### Pressure as a handle on the minimum direct gap of Al2AsP (Cm)

We look for the pressure at which Al2AsP (Cm) has a minimum direct gap of 1.977 eV, within 0.005 eV, using r2SCAN in VASP 6.6.1. The structures used here come from an earlier relaxation with PBEsol. Keep in mind that runs can be done only at 0, 1.5, 3 and 6 GPa.

We start at 0 GPa and obtain 2.078 eV. Since the first run already used a setting at the edge of the range and gave too high a value, only one direction is left. The run with 1.5 GPa gives 2.051 eV. A straight line through the last two runs reaches the target at about 5.6 GPa. The nearest available setting is 6 GPa, which gives 1.975 eV. This meets the target of 1.977 eV within the tolerance, so no further runs are needed. In total the search took three runs.

All of the runs mentioned so far are collected below in the order they were made.

```
pressure (GPa)  minimum direct gap (eV)
0                                 2.078
1.5                               2.051
6                                 1.975
```